**Which biaxial strain in the (001) plane gives GaIn4Sb5 (Cm) the wanted volume per atom**

For GaIn4Sb5 (Cm), the biaxial strain in the (001) plane is sought that brings the volume per atom to 35.6 Å³, within 0.1 Å³, using PBE calculations in VASP. Calculations are available only at -2.4, -1.2, 0, +1.2 and +2.4 %.

Run one, at 0 %: 35.2 Å³. The current value is too low, and stretching a crystal usually gives it more volume. This points to +1.2 % as the next setting. It gives 35.6 Å³. The value falls within the tolerance, and no further runs are needed.